Calculations in VASP 6.6.1 with rev-vdW-DF2 give the minimum direct gap of one candidate at a time. The search covers 14 crystals that contain molybdenum. The target is 1.25 eV, within 0.10 eV.

Earlier calculations give the volume per atom of each candidate. The table lists them.

| candidate | structure | volume per atom (Å³) |
|---|---|---|
| WMoTe4 | Cc | 25.58 |
| MoTeS | P6_3mc | 21.12 |
| W2Mo2Te5S3 | Pm | 22.47 |
| MoTeSe | Cm | 22.94 |
| MoBr6 | Im-3m | 40.51 |
| CrMoO6 | P2_1/m | 12.32 |
| CdMoTeO6 | P-42_1m | 14.14 |
| MoF6 | Im-3m | 18.51 |
| WMo3Se4S4 | Pm | 19.21 |
| W3MoTe2Se6 | Pm | 21.89 |
| MoSiN2Cl4 | Amm2 | 25.18 |
| MoSe3 | Pnma | 25.83 |
| Mo2TeSeS2 | P3m1 | 20.25 |
| MoTeSe | P-3m1 | 22.87 |

Among crystals that contain molybdenum, a larger volume per atom mostly goes with a smaller minimum direct gap. Earlier results show this. We use it to pick the next candidate. The search begins with CdMoTeO6. It gives 3.16 eV. Above target, so the search turns to a larger volume per atom. MoSe3 has 25.83 Å³ and gives 0.21 eV. Next comes a linear estimate: a volume per atom of about 21.71 Å³. That points to W3MoTe2Se6, whose volume per atom is 21.89 Å³. It gives 1.00 eV. Linear estimate: volume per atom near 20.64 Å³. Of the remaining crystals, Mo2TeSeS2 is closest (20.25 Å³). The calculation gives 1.20 eV. It meets the tolerance. This crystal is the answer, found after four runs.